Aim: to find which of 13 crystals that contain zinc has a band gap of 1.672 eV, within 0.090 eV. The band gap is calculated with HSE06@PBE in GPAW, one candidate at a time. Structural relaxation preceded these calculations and was done with r2SCAN.

The candidates with their known mean atomic mass are as follows.

```
candidate       structure  mean atomic mass (u)
MgZnSn4O10           Amm2                  45.3
Mg3ZnCd4Te5Se3         Pm                  91.4
Zn2PHS5               P-1                  35.9
ZnBe2H6              C222                   9.9
Zn3HgS4                Pm                  65.6
Zn2CdSe3           P6_3mc                  80.0
Mg5ZnTeSe3S2           Pm                  51.3
Zn3Be2HgS6           P3m1                  50.6
ZnGe2O5               P-1                  36.3
Zn2SiGeP4              Pc                  44.4
Mg2Zn3Cd3O8            Pm                  44.4
ZnO                P6_3mc                  40.7
Zn2CdWO6             Imm2                  52.3
```

Earlier work on crystals that contain zinc shows that a higher mean atomic mass is mostly found together with a smaller band gap, and this is used to direct the search.

Zn2CdWO6 is calculated first, giving a band gap of 2.967 eV. Since the value lies above the target, Zn3HgS4 is chosen for its higher mean atomic mass of 65.6 u. Its result is 2.170 eV. Estimate (straight line through the last two results): mean atomic mass about 73.9 u. Nearest remaining: Zn2CdSe3 (80.0 u). Result: 1.705 eV. This crystal meets the target of 1.672 eV, which concludes the search after three runs.